Among 14 crystals that contain oxygen, the task is to find one with a maximum zone-centre phonon frequency without LO shift of 1025.70 cm⁻¹, within 10.00 cm⁻¹. The maximum zone-centre phonon frequency without LO shift is calculated with SevenNet-l3i5 in SevenNet, one candidate at a time.

Previous calculations provide the mean nearest-neighbour distance for all candidates, summarised here.

```
candidate	structure	mean nearest-neighbour distance (Å)
CaLaAlO4	I4mm	2.066
YScTi2O7	C2	1.904
Zn3CdO4	P-43m	2.041
BaCeO2F2	R3m	2.365
ScTaO4	I-4m2	2.008
KScNb2O6	P4/mmm	2.168
YVSi2O8	I-4m2	1.732
ZrGeO4	P-42_1m	1.959
BaSc2ZrO6	I-42m	2.158
Mg2SiSnO6	Cm	1.848
InIrO4	I4_1md	1.982
GdAlGa2O6	Cm	1.886
LaInAu2O4	C2/m	2.108
TiSnPb2O6	Fm-3m	2.166
```

Since earlier results for crystals that contain oxygen mostly pair a larger mean nearest-neighbour distance with a lower maximum zone-centre phonon frequency without LO shift, the mean nearest-neighbour distance of each candidate serves as a guide to its maximum zone-centre phonon frequency without LO shift.

The first candidate is KScNb2O6, and its maximum zone-centre phonon frequency without LO shift comes out at 744.54 cm⁻¹. This is too low, so the next candidate has a smaller mean nearest-neighbour distance: Mg2SiSnO6, whose mean nearest-neighbour distance is 1.848 Å. It gives 919.90 cm⁻¹. Since the value is too low, the next choice is YVSi2O8, with a smaller mean nearest-neighbour distance of 1.732 Å. The result is 1023.22 cm⁻¹. That value is close enough to 1025.70 cm⁻¹, so this crystal is the one sought, found after three runs.